The question here is at which biaxial strain in the (0001) plane the volume per atom of WMo3N4 (P6_3mc) comes to 9.70 Å³, to within 0.03 Å³. Calculations with PBEsol in the unnamed plane-wave code are used to find it. The settings open to us are limited to -2, -1, 0, +1 and +2 %, so only these can be considered.

A first run at 0 % gives a value of 9.85 Å³. The result is too high. Physics helps with the next choice here: stretching a crystal usually gives it more volume. Following this, we move to -2 %, which gives 9.58 Å³.

A linear estimate from the last two runs points to about -1.1 %. The nearest setting we can use is -1 %, and it gives 9.71 Å³. This value is close enough to the target, so the search is finished.